This search covers 10 crystals of space group P-6m2. The target is a mean nearest-neighbour distance of 2.8543 Å, within 0.0200 Å, and each candidate gets its own PBE+D3(BJ) run in GPAW. For all candidates, the mean atomic mass is known in advance:

```
candidate   mean atomic mass (u)
SrCdSi                        76
NbSbTe2Se2                   105
NbWP2Cl2                      68
TaSnSe4                      103
VWP2Cl2                       61
NbReTe2S2                    100
TaBi2SbCl2                   132
TaWP2Cl2                      83
In2SeS                        85
V3ReSe4S4                     65
```

Among crystals of space group P-6m2, mean atomic mass and mean nearest-neighbour distance mostly rise together: a higher mean atomic mass tends to mean a larger mean nearest-neighbour distance. This guides our choice.

First candidate: TaBi2SbCl2, with 2.9613 Å. The value is above the target. We move to a lower mean atomic mass and try NbSbTe2Se2 (105 u), which gives 2.8358 Å. This is the crystal we wanted. We stop here.